Calculations at the PBEsol level with VASP were used to find the biaxial strain in the (001) plane for which the mean nearest-neighbour distance of Si5GeSnC5 (Pm) equals 1.9615 Å to within 0.0010 Å. The search is limited to the values -2, -1, 0, +1 and +2 %, at which calculations can be performed.

At +2 %, a value of 1.9665 Å was obtained. The value obtained so far was too high. Since stretching a crystal usually moves its atoms apart, the search moved to +1 %, which gave 1.9614 Å. Agreement within the tolerance was thereby reached after two runs, and the search was ended.